**Determination of the number of layers that gives CdCl2 (R-3m) the required band gap**

Calculations with PBE in GPAW are carried out at several settings of number of layers in order to determine where the band gap of CdCl2 (R-3m) reaches 3.938 eV, within 0.020 eV. Prior to these calculations, all structures were relaxed with PBE+D3(BJ). The set of admissible settings is restricted to 1, 2, 3 and 4 layers.

The search begins at 2 layers, where the result is 3.732 eV.

This is too low. Since a single run does not show in which direction to move, a second run is made at 1 layer, giving 3.933 eV.

This value agrees with the target of 3.938 eV within the tolerance, so no further run is required.